Among 13 crystals of space group Cmmm, one is sought whose formation energy is −1.03 eV/atom, within 0.08 eV/atom. Each candidate is calculated in turn, using r2SCAN-L in VASP. The table lists each candidate with its mean atomic mass, which is already known.

| candidate | mean atomic mass (u) |
|---|---|
| AuPt3 | 196 |
| Y3TiN4 | 46 |
| Y3ZrN4 | 52 |
| Ti2SiGe | 49 |
| Y3HfN4 | 63 |
| Co2IrSn3 | 111 |
| Al4Ni3Pt | 60 |
| Ta2SiGe | 116 |
| AlWSe4 | 88 |
| HfMo2N | 96 |
| HfTi2N | 72 |
| NbW | 138 |
| HfW2N | 140 |

Among crystals of space group Cmmm, the mean atomic mass and the formation energy mostly rise together. So a higher mean atomic mass points to a higher formation energy. This guides the next choice.

1. The first candidate is HfW2N. Its formation energy comes out as −0.34 eV/atom.
2. The value is too high. So the search moves to a lower mean atomic mass. The next candidate is HfMo2N (96 u), which gives −0.49 eV/atom.
3. The result is too high. The next candidate is Y3HfN4, with a lower mean atomic mass of 63 u. It gives −1.94 eV/atom.
4. A straight line through the last two results puts the target at a mean atomic mass of about 84 u. Of the candidates left, AlWSe4 comes nearest, at 88 u. It gives −0.37 eV/atom.
5. On a straight line through the last two points, the target lies at a mean atomic mass of about 77 u. HfTi2N, with 72 u, is nearest among those left. Its result is −1.08 eV/atom.

That matches the target. No further crystal needs to be checked.